The question is at which pressure the density of Al2CoNi (P4/mmm) reaches 6.38 g/cm³, within 0.01 g/cm³. I answered it with PBEsol calculations in VASP 6.6.1. Only 0, 1.5, 3, 4.5 and 6 GPa are available as settings for the runs.

At 3 GPa, the first calculation gives 6.29 g/cm³. So far the value is too low. The next setting follows from the fact that pressure raises the density, which points to 4.5 GPa. Its result is 6.34 g/cm³.

Drawing a straight line through the last two results gives roughly 5.7 GPa. The next run is at 6 GPa, the nearest available setting, and gives 6.39 g/cm³. With this result inside the tolerance, the search is complete after three runs.